I want to find, among 10 crystals of three elements, one with a band gap of 0.34 eV, within 0.06 eV. I compute the candidates one after another with LDA in Elk. The geometries had been relaxed with PBEsol before I ran these calculations.

The candidates and their known mean atomic masses:

```
candidate	mean atomic mass (u)
Hf2AgSb3 (P-4m2)	138.36
GaAlP2 (P-4m2)	39.66
InAlN2 (P3m1)	42.45
Zn2TeSe (P3m1)	84.33
Na2AlIn (F-43m)	46.95
YTaMo4 (F-43m)	108.94
NaInS2 (R-3m)	50.48
CuAgPd2 (Heusler)	96.06
ZnCdTe2 (P-4m2)	108.25
TiTaMo (Imma)	108.26
```

Among crystals of three elements, a higher mean atomic mass has mostly gone with a smaller band gap in earlier results. I let this guide my choice.

I begin with Hf2AgSb3 and obtain a band gap of 0.00 eV. The value is below the target. I move to TiTaMo, whose mean atomic mass is lower (108.26 u), and obtain 0.00 eV. The last value is too low. I continue with Zn2TeSe, whose mean atomic mass of 84.33 u is lower, and get 0.35 eV. This crystal is the one I was looking for, so the search ends here.